## The share of W replaced by V at which ReW6 (C2/m) reaches a set lattice parameter a

At which share of W replaced by V does the lattice parameter a of ReW6 (C2/m) come to 18.098 Å, within 0.008 Å? The search answers this with r2SCAN+rVV10 calculations in the unnamed plane-wave code. Calculations are available only at 0, 4.17, 8.33 and 16.67 %.

Run 1 is at 4.17 % and gives 18.037 Å. The target is higher than this. To learn which way to go, a second run is made at 16.67 %. It yields 17.936 Å. The last step went the wrong way. The next run is at 0 %, on the other side. It gives 18.103 Å. The result at 0 %, 18.103 Å, meets the target. No further run is needed. An exact value of 18.098 Å corresponds to about 0.32 %, by interpolation between the runs.